### The effective hole mass of single layers: a screening study

The task is to find, among 10 single layers, a crystal with an effective hole mass of 0.65 mₑ, within 0.10 mₑ. Candidates are calculated one at a time with PBEsol in GPAW 26.7.0. For each candidate, the minimum direct gap from previous calculations is given in the table below.

| candidate | minimum direct gap (eV) |
|---|---|
| Ge4TeSe3 | 0.803 |
| PbClF | 4.127 |
| Ge5SnTe3Se3 | 0.717 |
| ZrSn3S8 | 1.214 |
| In2Sb2Te2SeS3 | 1.260 |
| PbS | 1.519 |
| Mo3TeSe5 | 1.497 |
| CaCl2 | 5.992 |
| PtO2 | 2.200 |
| Sc3BiTe3Se3 | 1.088 |

As a guide, earlier data on single layers show that the effective hole mass is mostly larger for those whose minimum direct gap is larger. For Ge5SnTe3Se3, the first candidate, the effective hole mass comes out as 0.15 mₑ. The result is too low. The next candidate, Mo3TeSe5, has a larger minimum direct gap (1.497 eV) and gives 0.68 mₑ. This lies inside the tolerance, which identifies this crystal as the one sought.